## Finding the pressure at which Si3N4 (P6_3/m) reaches a target band gap

The task is to find the pressure at which Si3N4 (P6_3/m) has a band gap of 5.08 eV, to within 0.01 eV. Calculations with r2SCAN, performed in Quantum ESPRESSO 7.5, provide the answer. The calculations use structures that had previously been relaxed with PBEsol. Only the settings 0, 3, 6 and 9 GPa can be used in the calculations.

The run at 0 GPa serves as a starting point and gives 4.99 eV.

An extreme setting was tried first. Its result falls short of the target, which leaves settings on one side only. Next: 6 GPa, with 5.08 eV.

This agrees with the target of 5.08 eV within the tolerance, which concludes the search after two runs.